Among 12 crystals that contain gallium, we looked for a minimum direct gap of 4.5 eV, within 0.2 eV. The minimum direct gap was computed with r2SCAN in VASP 6.6.1 for one candidate at a time. Earlier calculations give the volume per atom of every candidate. These values are listed below.

\begin{tabular}{lr}
\hline
candidate & volume per atom (Å³) \\
\hline
Ga2In3P5 (C2) & 23.37 \\
Ga2S3 (C2/m) & 19.48 \\
Ga3AsP2 (Imm2) & 21.02 \\
YGaO3 (R3c) & 11.26 \\
Sc3GaIn4N8 (P3m1) & 14.67 \\
Y3ScGa2N6 (Pmmm) & 12.76 \\
AlGa5Sb4As2 (Cm) & 26.84 \\
AlGaCu2Se4 (I-4) & 21.72 \\
AlGaCu2O4 (P-3m1) & 10.43 \\
Zn6Al3GaO12 (Cm) & 10.66 \\
NaGaHg2Se3S (Cm) & 27.16 \\
LiGaSiO4 (C2/m) & 9.41 \\
\hline
\end{tabular}

Among crystals that contain gallium, a larger volume per atom mostly goes with a smaller minimum direct gap, according to earlier results. This trend guided the search. We began with Ga3AsP2, which gives 1.8 eV. To raise the result, we chose LiGaSiO4, whose volume per atom is smaller (9.41 Å³). This gives 4.4 eV. This crystal meets the target of 4.5 eV, and the search ends.